**Setting the density of WMo2N3 (P-3m1) by biaxial strain in the (0001) plane**

Which biaxial strain in the (0001) plane gives WMo2N3 (P-3m1) a density of 11.59 g/cm³? A deviation of up to 0.02 g/cm³ is accepted. The density is calculated with PET-OMAD-S in UPET. Calculations can be done for 0, +1, +2 and +3 % and for no other setting.

At 0 %, the result is 11.74 g/cm³.

The value so far is too high. Since stretching a crystal usually lowers its density, the next setting is +1 %. It gives 11.59 g/cm³. That is within the tolerance, so no further run is needed. Total: two runs.